I look among 11 films with (100) faces for one with an ionisation energy of 3.73 eV, to within 0.20 eV. Each candidate is calculated in turn with PBEsol in GPAW 26.7.0. From earlier calculations I already have the band gap of each candidate:

```
candidate	crystal structure	film	band gap (eV)
SrAgSF(100)	P4/nmm	6.1 Å	0.66
MgGeN2(100)	Pna2_1	5.5 Å	1.57
NaLaCd4P4(100)	P2/m	21.0 Å	0.86
Al3As2P(100)	I-4m2	4.0 Å	1.89
BaZnSO(100)	Cmcm	3.9 Å	2.63
BaHCl(100)	P4/nmm	6.5 Å	3.13
BaIF(100)	P4/nmm	9.2 Å	3.75
SnO2(100)	P4_2/mnm	11.9 Å	1.49
Si3Ge(100)	Fmm2	5.8 Å, H-capped	1.58
SiO2(100)	P4_32_12	5.0 Å	6.10
Zr4HfO10(100)	I4/m	8.0 Å	0.85
```

In earlier results for films with (100) faces, band gaps and ionisation energies mostly rise together, a larger band gap with a higher ionisation energy. That guides which candidate I try. I start with Zr4HfO10(100): 4.08 eV. The result is too high. Next is SrAgSF(100), with a band gap of 0.66 eV, which is smaller. It gives 3.71 eV. This crystal meets the target of 3.73 eV, and the search is over.